**Finding the share of Cu replaced by Ag that gives Cu3Rh (Cmmm) a chosen lattice parameter c**

We want the share of Cu replaced by Ag at which Cu3Rh (Cmmm) has a lattice parameter c of 2.749 Å, give or take 0.010 Å, and find it with PBEsol in SIESTA 5.4.2. The runs are restricted to 0, 33.3, 66.7 and 100 %. No other settings can be used.

The first run, at 0 %, gives 2.590 Å. With the first run at the end of the available range and its result too low, the search can only move one way. Next is 33.3 %, which gives 2.654 Å.

The last step went the right way but not far enough, so the next run is at 66.7 %, further on. It gives 2.717 Å. The result moved towards the target without reaching it, so 100 %, further along, is next. It yields 2.767 Å. Between the neighbouring settings 66.7 % and 100 % the result crosses 2.749 Å, but neither run is within the tolerance, so no available setting will do. The closest result is 2.767 Å, from 100 %. A linear estimate places the target at about 88 %.